### Tuning the in-plane stress of HfTiN2 (Pmmn) by biaxial strain in the (001) plane

Using UPET with PET-OMAD-S, the search determines the biaxial strain in the (001) plane at which the in-plane stress of HfTiN2 (Pmmn) equals 7.750 GPa, within a tolerance of 0.800 GPa. No runs can be made between the listed settings, which are -1.5, -0.75, +0.75 and +1.5 %.

The search begins at −0.75 %, where the calculation gives −4.105 GPa. The latest result is too low. The next setting is taken from the side indicated by the fact that more stretching needs more tensile stress, so the search proceeds to +0.75 %, where the value is 3.986 GPa. A straight line through the last two runs reaches the target at about +1.45 %. The nearest available setting is +1.5 %, which gives 7.501 GPa. This meets the target within the allowed tolerance, and the search ends with three runs in total.